Which pressure gives WSiGe (I4mm) the mean nearest-neighbour distance we want?

At which pressure does the mean nearest-neighbour distance of WSiGe (I4mm) reach 2.6184 Å, within 0.0020 Å? I answer this with PBEsol calculations in SIESTA. Runs are available at 0, 3, 6 and 12 GPa and at no other setting.

I begin with 3 GPa, which yields 2.6286 Å.

The current result is too high. I use the fact that pressure usually brings the atoms closer together to choose the side, and run 6 GPa. The result is 2.6196 Å.

This is within the tolerance of the target, so I stop here after two runs.